# Searching crystals that contain phosphorus for a chosen cohesive energy

Which of 12 crystals that contain phosphorus has a cohesive energy of 5.133 eV/atom, within 0.060 eV/atom? To answer this, we calculate the cohesive energy with AFQMC in the unnamed plane-wave code, one candidate at a time. These calculations start from structures that had been relaxed with r2SCAN, not with the method used for the values themselves.

The following table lists the candidates together with their mean atomic mass, which is already known.

| candidate | structure | mean atomic mass (u) |
|---|---|---|
| B2AsP | Cm | 32 |
| MgP2O6 | C2/m | 20 |
| B6SbP5 | P31m | 28 |
| ZnAlPSe | R3m | 51 |
| Mg2PN3 | Cmc2_1 | 20 |
| AlPSe2S2 | C2 | 47 |
| GaP | wurtzite | 50 |
| Al2In2As3P | Amm2 | 67 |
| AlInBP3 | Cm | 41 |
| AlInAsP | P3m1 | 62 |
| InPSe2S2 | C2 | 61 |
| AlP | P4_2/mnm | 29 |

Earlier results for crystals that contain phosphorus show that those with a higher mean atomic mass mostly have a lower cohesive energy, and this guides the choice of candidates.

For the first candidate, AlPSe2S2, the cohesive energy is 3.650 eV/atom. That is too low, so the next candidate should have a lower mean atomic mass: MgP2O6, at 20 u. It gives 5.140 eV/atom. This crystal therefore meets the target, and the search stops after two runs.